### The biaxial strain in the (0001) plane that gives Si3N4 (P31c) a chosen effective hole mass

The task is to find a biaxial strain in the (0001) plane for Si3N4 (P31c). At that biaxial strain in the (0001) plane, the effective hole mass should be 1.324 mₑ, within 0.005 mₑ. Calculations with PBEsol in VASP 6.6.1 answer this. These calculations used fixed structures. They had been relaxed earlier with PBE. The settings at which a calculation may be performed are restricted to -1, -0.5, 0, +0.5 and +1 %.

At 0 %, the first run yields 1.391 mₑ.

The value is too high. With one run, the direction is open. A second run at +0.5 % yields 1.364 mₑ.

The last two runs give a straight line. That line hits the target at roughly +1.24 %. So the next run is at +1 %. It yields 1.326 mₑ.

This result is within the tolerance. In total the search used three runs.

The table shows each run in turn. The first row is the first run made.

| strain (%) | hole mass (mₑ) |
|---|---|
| 0 | 1.391 |
| 0.5 | 1.364 |
| 1 | 1.326 |